Finding the biaxial strain in the (001) plane that gives HfN (rock salt) the wanted Fermi velocity

The aim here is to find the biaxial strain in the (001) plane at which HfN (rock salt) has a Fermi velocity of 11.43 ×10⁵ m/s, within 0.01 ×10⁵ m/s. The calculations use LDA in VASP 6.6.1. The available runs cover -3, -1.5, 0, +1.5 and +3 %, and nothing in between or beyond.

At 0 %, the first result is 11.30 ×10⁵ m/s. Too low so far. To see which way the value moves, we add a run at +3 %, which gives 10.80 ×10⁵ m/s. Wrong direction. A run on the other side, at -1.5 %, comes out at 11.41 ×10⁵ m/s. The last step went the right way but not far enough, so the next run goes further, to -3 %. It gives 11.46 ×10⁵ m/s. The results for -3 % and -1.5 % bracket the target of 11.43 ×10⁵ m/s, and there is no setting between them. Neither is within the tolerance, so the search stops without a match. The nearest result is 11.41 ×10⁵ m/s, from -1.5 %. Connecting the two results by a straight line, the target is met at about -2.1 %.

Here are all the runs described above, in the order they were made.

| strain (%) | mean Fermi velocity (×10⁵ m/s) |
|---|---|
| 0 | 11.30 |
| 3 | 10.80 |
| -1.5 | 11.41 |
| -3 | 11.46 |